Finding the biaxial strain in the (0001) plane that gives ScGe2BiTe5 (P3m1) a target minimum direct gap

The goal is a minimum direct gap of 0.89 eV, within 0.01 eV, for ScGe2BiTe5 (P3m1), and the setting we vary is the biaxial strain in the (0001) plane. All runs use evGW0@r2SCAN in VASP. These calculations start from structures that had already been relaxed with r2SCAN+rVV10. The calculations can only be carried out at -3, -2, -1 and 0 %, so the answer has to come from among these settings.

The first run, at 0 %, gives 0.98 eV. The first run used the setting at the very end of the range, and its result came out too high. That leaves only the settings on one side of it, so the next run used -1 %, which gave 0.95 eV. The linear estimate from the last two runs is about -3.0 %. The closest setting we can use is -3 %, which yields 0.85 eV. A straight line through the last two runs reaches the target at about -2.2 %. The nearest available setting is -2 %, and it gives 0.91 eV. The target of 0.89 eV lies between the results for -3 % and -2 %, two neighbouring settings, and neither is close enough to count. The search therefore ends with -2 % as the closest setting, at 0.91 eV. Linear interpolation between the two results suggests the target would be reached at about -2.3 %.